### A screen of crystals that contain selenium by band gap

Among 10 crystals that contain selenium, the question is which has a band gap of 1.3 eV, within 0.1 eV. To answer it, candidates are calculated in turn with PBEsol in Quantum ESPRESSO 7.5.

The table below lists the formation energy of each candidate, taken from earlier calculations.

\begin{tabular}{lrr}
\hline
candidate & structure & formation energy (eV/atom) \\
\hline
BaHfSe2 & R3m & -0.9554 \\
CdSn2Te2Se & P3m1 & -0.3234 \\
Ga2CdSe4 & I-4 & -0.5858 \\
Mg4TeSeS2 & R3m & -1.1801 \\
Zn3Se2S & Cmc2\_1 & -0.7108 \\
Bi4Se3 & R-3m & -0.2648 \\
Li2NbBiSe6 & R-3 & -0.5033 \\
BaHg2Si2Se7 & Pc & -0.5715 \\
ZrHfSe4 & Pmmn & -1.0795 \\
Sr4Te3Se & Pm-3m & -1.7940 \\
\hline
\end{tabular}

Within crystals that contain selenium, the band gap has mostly been smaller where the formation energy is higher, according to earlier results. This rule, limited to crystals that contain selenium, steers the choice of candidates.

1. First calculated is CdSn2Te2Se, and the result is 0.0 eV.
2. The value is too low. A lower formation energy should help, so Mg4TeSeS2 (-1.1801 eV/atom) is next. Its result is 1.2 eV.

This crystal meets the target of 1.3 eV, and the search stops after two runs.